Which of the single layers has the wanted ionisation energy

Which of 9 single layers gives an ionisation energy of 4.4 eV? We accept results within 0.1 eV. Calculations use WC in Quantum ESPRESSO 7.5, one candidate at a time. We did not relax the structures again here. They had already been relaxed with PBEsol.

Earlier calculations give the band gap of each candidate. The table below lists them.

```
candidate  band gap (eV)
GaCl3              3.945
Ge2SeS             1.019
MnBiSbTe4          0.366
In2Te5             1.050
SnPbSeS            1.028
YCl3               5.055
ZrHf2S6            1.094
HfSnO3             3.487
CdGeI6             0.366
```

For single layers, earlier results link band gap and ionisation energy. A larger band gap usually means a higher ionisation energy. The choice follows that link.

1. The search begins with HfSnO3, which gives 5.5 eV.
2. Above target. The next choice is In2Te5, with a smaller band gap of 1.050 eV. Its result is 4.9 eV.
3. Since the value is too high, we look for a smaller band gap. MnBiSbTe4 has 0.366 eV. It gives 4.4 eV.

This crystal matches the target within the tolerance. The search is done.